We look for the biaxial strain in the (010) plane at which the density of TaNbIn2O8 (P2) reaches 7.34 g/cm³, within 0.01 g/cm³, using PET-OMAD-S in UPET. The available settings are -1.5, -0.75, 0, +0.75 and +1.5 %, and runs are limited to these.

First, at +0.75 %: 7.18 g/cm³. Next comes -0.75 %, chosen because stretching a crystal usually lowers its density and the value so far is too low. This run gives 7.28 g/cm³. From a straight line through the two latest results, the target should lie near -1.65 %. The closest setting, -1.5 %, gives 7.33 g/cm³. Since this falls within the tolerance, no further run is needed.

Below is every run from this study, in chronological order.

```
strain (%),density (g/cm³)
0.75,7.18
-0.75,7.28
-1.5,7.33
```